One candidate at a time, PET-OMat-S runs in UPET 0.3.1 look for a crystal among 13 bismuth-doped crystals with a change in volume per atom of 1.5 %, within 0.3 %.

Earlier calculations give the distance to the site's neighbours of each candidate:

| candidate | crystal structure | defect | mean distance to neighbours (Å) |
|---|---|---|---|
| SiSn | R3m | Bi-doped, cell of 30 atoms | 2.81 |
| Mg4TeS3 | Pm | Bi-doped, cell of 32 atoms | 2.85 |
| HfTaCN | Cm | Bi-doped, cell of 24 atoms | 2.44 |
| Re3SnTe4S4 | R3m | Bi-doped, cell of 48 atoms | 2.98 |
| Zn3SeS2 | P3m1 | Bi-doped, cell of 24 atoms | 2.64 |
| Pb4Se3S | Pm-3m | Bi-doped, cell of 32 atoms | 3.01 |
| SiGe3Sn2N8 | Pm | Bi-doped, cell of 28 atoms | 2.16 |
| Si2Ge2SnC | P3m1 | Bi-doped, cell of 24 atoms | 2.48 |
| Ti3VO8 | Cmmm | Bi-doped, cell of 24 atoms | 2.28 |
| Si3Ge3N8 | R3 | Bi-doped, cell of 28 atoms | 2.21 |
| Ni2SiO4 | spinel | Bi-doped, cell of 28 atoms | 2.11 |
| MgZnCd3Te5 | R3m | Bi-doped, cell of 30 atoms | 2.83 |
| Hf2SiSnO8 | Pmmm | Bi-doped, cell of 36 atoms | 2.26 |

Among bismuth-doped crystals, those whose distance to the site's neighbours is larger have mostly shown a smaller change in volume per atom in earlier results. The search uses this as a guide.

Starting with Bi-doped Hf2SiSnO8, the calculated change in volume per atom is 2.3 %. The result is too high. Next comes Bi-doped HfTaCN, whose distance to the site's neighbours is larger (2.44 Å). It gives 3.3 %. Moving away from the target, Bi-doped HfTaCN shows that distance to the site's neighbours is not the only factor. The search goes on. To come down, the next choice is Bi-doped Zn3SeS2, whose distance to the site's neighbours of 2.64 Å is larger. It gives 2.8 %. This is too high. The next candidate should have a larger distance to the site's neighbours. Bi-doped SiSn, at 2.81 Å, gives 1.2 %. With this result the search has found its crystal, after four runs.